Our target is an ionisation energy of 6.03 eV, with a tolerance of 0.02 eV, somewhere among 10 films that contain tellurium. We calculate the candidates one by one with r2SCAN in the unnamed code.

Earlier calculations give the band gap of each candidate, listed in the table below.

```
candidate           crystal structure    film  band gap (eV)
Zn2BeTeSe2(11-20)                P3m1   4.0 Å            3.2
Ag2SnTe2Se(010)                Cmc2_1  13.4 Å            0.6
Zn4HgTe2Se3(11-20)                R3m   8.3 Å            1.8
CdTe(10-10)                  wurtzite  16.2 Å            1.6
Zn4CdTeSe4(100)                  Imm2   8.2 Å            2.0
GaIn3Te4(100)                   I-42m  12.4 Å            0.5
Zn2CdTe3(100)                   I-4m2  11.0 Å            1.9
Zn2CdHg2Te5(010)                 Imm2   8.9 Å            1.2
MgAg2GeTe4(100)                 I-42m   6.3 Å            1.7
Zn4TeSe2S(100)                  I-42m   8.5 Å            0.9
```

To choose the next candidate, the workflow relies on earlier results for films that contain tellurium: in these, a larger band gap mostly comes with a higher ionisation energy.

1. We start with Zn2CdHg2Te5(010), which gives 5.24 eV.
2. Too low, so we choose a larger band gap. The next candidate is Zn4CdTeSe4(100) (2.0 eV), which gives 5.68 eV.
3. The target lies above this result, so the search continues with Zn2BeTeSe2(11-20), which has a larger band gap of 3.2 eV. It yields 6.04 eV.

This is the crystal the search was looking for.